We look for a crystal among 11 crystals of space group F-43m with a density of 6.246 g/cm³. A deviation of up to 0.400 g/cm³ is accepted. Each candidate is calculated separately with the unnamed plane-wave code at the PBEsol level. For all candidates, the mean atomic mass is known in advance:

| candidate | mean atomic mass (u) |
|---|---|
| TaIrWMo | 163.2 |
| CoCuAgMo | 81.6 |
| MnCoIrGe | 94.7 |
| NbNiWMo | 107.8 |
| SnTeS | 92.8 |
| NaEuHfWO6 | 63.3 |
| KEuHfNbO6 | 55.8 |
| GeSnO4 | 42.6 |
| CsInMoS4 | 67.4 |
| CsRbSnI6 | 122.1 |
| MgZnIn4O8 | 48.4 |

The choice is guided by earlier results for crystals of space group F-43m. They show that a higher mean atomic mass mostly comes with a higher density.

First up is TaIrWMo, with a density of 17.355 g/cm³. Above target. The next choice is CoCuAgMo, with a lower mean atomic mass of 81.6 u. Its result is 10.232 g/cm³. Too high. We move to a lower mean atomic mass and try MgZnIn4O8 (48.4 u). The result is 6.300 g/cm³. This crystal meets the target of 6.246 g/cm³ within the tolerance. We stop here, after three runs.